# Dependence of the maximum zone-centre phonon frequency without LO shift of CuAu2Sn (Heusler) on the pressure

Calculations with r2SCAN, performed in VASP, are used to find the pressure at which CuAu2Sn (Heusler) has a maximum zone-centre phonon frequency without LO shift of 125.54 cm⁻¹, allowing a deviation of 0.90 cm⁻¹. Calculations are available only at the settings 0, 2, 4 and 6 GPa.

Starting at 0 GPa, the calculation produces 119.02 cm⁻¹.

The result of the first run, made at an end of the range, is too low. Only settings on one side are left, and 2 GPa comes next, giving 125.57 cm⁻¹. That result is within the tolerance, and the search is complete after two runs.